### Finding a crystal with a set density among crystals of space group Cm

This search covers 16 crystals of space group Cm and looks for a density of 4.594 g/cm³ within 0.200 g/cm³, using PBE as implemented in VASP 6.6.1 for one candidate after another.

For every candidate we already know the mean atomic mass. It is listed below.

```
candidate     mean atomic mass (u)
ScAl2GaB2N6                     23
Si4Ge4SnC3                      46
Ga4AsN3                         49
CsLiH4SO5                       21
Al4GaAsP4                       38
ZrSi2Ge2C                       51
Zr3HfC2N2                       63
Al2GaIn4BSb8                    98
TiTaSiGe                        82
MgZn3S4                         44
BaMgBr2F2                       60
ZnSn5O6                         63
Ni5Cu                           60
Ge5Sn3                          90
Ga2In2AsN3                      61
ZrSiN2O                         33
```

Earlier results tell us that for crystals of space group Cm, the density is mostly higher when the mean atomic mass is higher. That guides the choice here.

For TiTaSiGe, the first candidate, the density is 8.526 g/cm³. Too high. The next candidate is Al4GaAsP4, with a lower mean atomic mass of 38 u, and it gives 2.925 g/cm³. A linear estimate from the last two results points to a mean atomic mass of about 51 u. The closest remaining candidate is ZrSi2Ge2C, at 51 u. It gives 4.609 g/cm³. The result lies within the tolerance, so this crystal is the one we wanted.